For Cd2SnTeSe2 (P3m1), we want the pressure at which its volume per atom equals 23.348 Å³ within 0.080 Å³. Runs with PBEsol in VASP settle this. Calculations were possible only at 0, 1.5, 3, 4.5 and 6 GPa.

Our first run is at 6 GPa, and it comes out at 23.123 Å³.

The value so far is too low. Since pressure lowers the volume per atom, the next setting should lie on the side that corrects this, so we try 4.5 GPa, which gives 23.538 Å³. Neither 4.5 GPa nor 6 GPa brings the result within the tolerance, although the target of 23.348 Å³ lies between the two, and no setting sits between them. The best we can do is 4.5 GPa, which gives 23.538 Å³. Drawing a straight line between the two results, the target would be reached at about 5.2 GPa.